# Screening crystals of space group I-4 for a target effective hole mass

I looked for an effective hole mass of 2.189 mₑ, within 0.070 mₑ, among 8 crystals of space group I-4. Each candidate was calculated in turn, using PBEsol in VASP 6.6.1. From earlier calculations, the candidates have the following band gaps.

```
candidate,band gap (eV)
Li2AlGaSe4,2.5
GaCuI4,1.7
ScAlCuAgS4,1.5
Al5SbP4,1.3
Mg2GeSnP4,1.5
Zr2TiGeO8,3.2
Li2AlGaTe4,1.7
LaHf2TaO8,3.9
```

Among crystals of space group I-4, a larger band gap mostly goes with a larger effective hole mass. That guides the choice here.

1. First up was Mg2GeSnP4. The result was 0.292 mₑ.
2. Too low. Next was LaHf2TaO8, with a larger band gap of 3.9 eV. The result was 2.192 mₑ.

This one fits, so I stopped here.